## ZrTi2N3 (Immm): adjusting biaxial strain in the (010) plane to reach a chosen mean nearest-neighbour distance

Goal: find the biaxial strain in the (010) plane at which the mean nearest-neighbour distance of ZrTi2N3 (Immm) reaches 2.1345 Å, within 0.0004 Å. We run PET-OMat-S calculations in UPET 0.3.1. The only settings we can calculate are -0.5, 0, +0.5 and +1 %.

We start at 0 % and get 2.1372 Å. So far the value is too high, and stretching a crystal usually moves its atoms apart. This points to -0.5 % as the next setting. It gives 2.1346 Å. The result falls within the tolerance, and the search ends.